Finding the biaxial strain in the (001) plane that gives Sc3AlN4 (I4/mmm) a chosen mean nearest-neighbour distance

For Sc3AlN4 (I4/mmm), we look for the biaxial strain in the (001) plane that gives a mean nearest-neighbour distance of 2.155 Å (within 0.001 Å). Calculations with MACE-MPA-0 in MACE will tell us. Keep in mind that we cannot pick any setting we like. Runs exist for -1, -0.5, 0, +0.5 and +1 % and nothing else.

Run one, at 0 %, gives 2.161 Å. That is too high. One run does not tell us which way to go. So we make a second run, at +0.5 %. It gives 2.155 Å. The search ends here. 2.155 Å at +0.5 % meets the target of 2.155 Å.